The aim is to find the biaxial strain in the (11-20) plane at which the band gap of MgHf2ZnO6 (R3) reaches 4.896 eV, within 0.005 eV. Calculations with r2SCAN in GPAW are used to answer this. The choice is limited to -0.5, 0, +0.5 and +1 %, because runs were possible only at these settings.

The first run, at 0 %, gives 4.981 eV. This is too high, and one run does not show which way to go, so a second run is made at +1 %. It gives 4.893 eV. This meets the target within the tolerance, which ended the search. If the runs are interpolated, the setting for exactly 4.896 eV is about +0.966 %.